### Strain along [110] under uniaxial stress required for a target mean nearest-neighbour distance in ZrTi2N3 (I4/mmm)

For ZrTi2N3 (I4/mmm), the strain along [110] under uniaxial stress that gives a mean nearest-neighbour distance of 2.090 Å within 0.001 Å is determined with r2SCAN, using VASP. The available settings are limited to -2.25, -1.5, -0.75 and 0 %.

The first run, at 0 %, gives 2.102 Å.

Because stretching a crystal usually moves its atoms apart, and the value so far is too high, the search was moved to -1.5 %. A value of 2.094 Å was found.

By linear estimate, the target should be reached at about -2.25 %. The next run is therefore made at -2.25 %, which gives 2.090 Å.

This lies within the tolerance of the target, and the search is stopped here.

All runs described above are listed below in the order in which they were made.

| strain (%) | mean nearest-neighbour distance (Å) |
|---|---|
| 0 | 2.102 |
| -1.5 | 2.094 |
| -2.25 | 2.090 |